Search among 9 crystals that contain gallium for a band gap of 0.394 eV, tolerance 0.070 eV. Method: PBE in VASP 6.6.1, one candidate per run.

Formation energy for each candidate, known from earlier calculations:

```
candidate    structure  formation energy (eV/atom)
GaCuO2            P3m1                      −1.037
Al2Ga2InAs5       Imm2                      −0.370
Ga6PN5              Cm                      −0.317
Sc2AlGaInN5         Cm                      −0.861
ScAlGa2As4          Pc                      −0.463
Al3GaBi2Sb2         C2                      −0.054
ScAl2GaS6           R3                      −1.074
Sc2GaIn2N5         R3m                      −0.594
GaIn3P4            R3m                      −0.255
```

The choice follows a trend seen in earlier results. For crystals that contain gallium, those with a higher formation energy mostly have a smaller band gap.

First candidate: ScAlGa2As4. Its band gap is 0.689 eV. Too high. Next is a crystal with a higher formation energy: Ga6PN5, at −0.317 eV/atom. It gives 0.000 eV. A linear estimate puts the target at about −0.400 eV/atom in formation energy. The nearest candidate left is Al2Ga2InAs5, with −0.370 eV/atom. Result: 0.420 eV. This is the crystal in question, and the search is done.